### Identifying which of the crystals that contain palladium meets a set volume per atom

Among 9 crystals that contain palladium, a crystal with a volume per atom of 15.1 Å³, within 0.3 Å³, was sought. Candidates were calculated one after another using r2SCAN in VASP. Values of mean atomic mass, available in advance for all candidates, are listed here.

| candidate | structure | mean atomic mass (u) |
|---|---|---|
| Ni6Pd2SiGe7 | Pm | 68.8 |
| AlPd3 | Cu3Au type | 86.6 |
| PdPtTe2 | P-6m2 | 139.2 |
| Cu3Au2PdSn6 | R3 | 116.9 |
| PdBi | Cmc2_1 | 157.7 |
| CoPd | Pmma | 82.7 |
| Cu3Pd3Sn2 | R-3m | 93.4 |
| Pd4Pt2Si3 | Amm2 | 100.0 |
| YPdSn | half-Heusler | 104.7 |

Candidates were picked using a trend seen in earlier results for crystals that contain palladium, where those with a higher mean atomic mass mostly showed a larger volume per atom.

The first calculation, for PdPtTe2, gave 21.8 Å³. Since the last result exceeded the target, Cu3Pd3Sn2 was tried next, as its mean atomic mass of 93.4 u was lower. It gave 15.1 Å³. This crystal was within the tolerance of the target, and the search ended after two runs.